To determine the strain along [11-20] under uniaxial stress at which BN (P6_3/mmc) attains a mean nearest-neighbour distance of 1.4329 Å, within 0.0020 Å, a series of LDA calculations was carried out in SIESTA. Only the settings -2.4, -1.2, 0, +1.2 and +2.4 % can be examined, as the runs are restricted to these values.

At 0 %, the initial run yields 1.4457 Å.

It is known that stretching a crystal usually moves its atoms apart. As the result so far was too high, the search continued with −1.2 %, yielding 1.4365 Å.

A further step in the same direction, to −2.4 %, yields 1.4277 Å.

No available setting meets the target of 1.4329 Å within the tolerance. It falls between the results of the adjacent settings −2.4 % and −1.2 %, of which −1.2 % comes closest with 1.4365 Å. Linear interpolation between them places the target at roughly −1.7 %.